**Selection from crystals of space group Pnma by band gap**

Calculations with HSE06 in the unnamed code are performed on one candidate at a time to find which of 9 crystals of space group Pnma has a band gap of 1.1 eV, within 0.1 eV. The crystal structures had previously been relaxed with r2SCAN+rVV10.

Known values of the mean atomic mass for the candidates are collected in the following table.

\begin{tabular}{lr}
\hline
candidate & mean atomic mass (u) \\
\hline
GeSe & 75.80 \\
SnSe & 98.84 \\
SnTe & 123.16 \\
As2Se3 & 77.35 \\
Ga2Se3 & 75.27 \\
Se2C & 56.65 \\
GeS & 52.34 \\
Sb2Se3 & 96.09 \\
Sc2Se3 & 65.37 \\
\hline
\end{tabular}

For crystals of space group Pnma, it is known from earlier results that the band gap is mostly smaller where the mean atomic mass is higher. This relation served as a guide in the search. The first candidate is Sb2Se3, for which a band gap of 1.4 eV is obtained. The value is too high, and SnSe, having a higher mean atomic mass of 98.84 u, is therefore examined. It gives 1.0 eV. The target of 1.1 eV is reached within the tolerance, and the search was completed after two runs with this crystal.